Selecting a crystal by elastic constant C13 from among crystals of space group R3m that contain sulfur

Among 15 crystals of space group R3m that contain sulfur, we look for one whose elastic constant C13 lies within 0.50 GPa of 45.97 GPa. The calculations use VASP 6.6.1 at the PBEsol level, one candidate at a time. For reference, the table below lists the mean nearest-neighbour distance of every candidate, taken from earlier calculations.

| candidate | mean nearest-neighbour distance (Å) |
|---|---|
| GeSn3S4 | 2.65 |
| MgZn3Se2S2 | 2.38 |
| ZnInPS | 2.39 |
| AlCdPS | 2.36 |
| MgHg3Se2S2 | 2.57 |
| Zn3CdSeS3 | 2.37 |
| Zn2HgS3 | 2.35 |
| Hg2TeS | 2.61 |
| Zn3BeSeS3 | 2.27 |
| Mg2Zn3SeS4 | 2.36 |
| MgCd3Se2S2 | 2.55 |
| Zn3Cd2Te2S3 | 2.44 |
| MgCd3SeS3 | 2.50 |
| ZnAlPS | 2.31 |
| Cd5Te2SeS2 | 2.62 |

In earlier results for crystals of space group R3m that contain sulfur, crystals whose mean nearest-neighbour distance is larger mostly have an elastic constant C13 that is lower. This trend steers the search.

First, Zn3CdSeS3 is calculated, giving 44.28 GPa. Since the value is too low, ZnAlPS is tried next because of its smaller mean nearest-neighbour distance of 2.31 Å. Its result is 45.82 GPa. As this falls within the tolerance, the search ends with this crystal after two runs.